**Finding a target band gap among crystals that contain scandium**

The task is to find, among 11 crystals that contain scandium, one whose band gap is 1.64 eV within 0.10 eV. The band gap comes from HSE06 calculations in the unnamed code, run for one candidate at a time. Before these calculations, the structures had been relaxed with r2SCAN. The following list gives the mean atomic mass of each candidate, known in advance.

```
candidate          structure  mean atomic mass (u)
ScAlO3      cubic perovskite                  24.0
Sc2AsS                  R-3m                  49.2
Sc2GeTe                I-42d                  72.5
Sc4InBP6                P3m1                  40.9
ScVO4                 I4_1/a                  26.6
YScSb                 P4/nmm                  85.2
ScAgO2                  R-3m                  46.2
ScAl2GaSb4            P4/mmm                  82.0
Sc2TeSe                 R-3m                  74.1
YSc3InN5                 R3m                  40.9
Sc2AsO                  R-3m                  45.2
```

Earlier results for crystals that contain scandium show that those with a higher mean atomic mass mostly have a smaller band gap. That guides the choice of the next candidate.

Starting with Sc2AsS, the calculated band gap is 0.00 eV.

The last result lies below the target. Going to a lower mean atomic mass, the choice is ScVO4 with 26.6 u, giving 3.98 eV.

Too high. The next candidate is ScAgO2, whose mean atomic mass is higher at 46.2 u, and it gives 3.52 eV.

After three runs, the search ends without a match. Going by the results so far and the rule that guided the search, the crystal we want should have a mean atomic mass between 46.2 u and 49.2 u, but none of the untried candidates falls in that window. The closest result was that of Sc2AsS, at 0.00 eV.